Calculations with LDA, performed in CP2K, are used to determine the strain along [1-100] under uniaxial stress at which the density of MoS2 (R3m) equals 5.21 g/cm³ to within 0.01 g/cm³. Within this study, a crystal can be evaluated at -2, -1, 0, +1 and +2 % only.

The initial setting is 0 %. This gives 5.26 g/cm³. So far the value is too high. It is known that stretching a crystal usually lowers its density. The search therefore moves to +1 %, and the result is 5.24 g/cm³. A linear estimate from the two latest runs gives approximately +2.5 %. The nearest available setting is +2 %, where the result is 5.21 g/cm³. This is within the tolerance around the target, and no further runs are needed. The search required three runs in total.